**The pressure at which RbPbBr3 (cubic perovskite) reaches a given mean nearest-neighbour distance**

The runs below search for the pressure that gives RbPbBr3 (cubic perovskite) a mean nearest-neighbour distance of 3.11 Å, allowing 0.01 Å either way. They were done with SCAN in VASP. The settings covered by the runs are 0, 2, 4 and 6 GPa. No other settings can be checked with this data.

The first setting tried is 0 GPa, and the result is 3.19 Å.

So far the value is too high. It is known that pressure usually brings the atoms closer together. This points to 2 GPa as the next setting, and the run there gives 3.11 Å.

This is within the tolerance, and the search ends after two runs.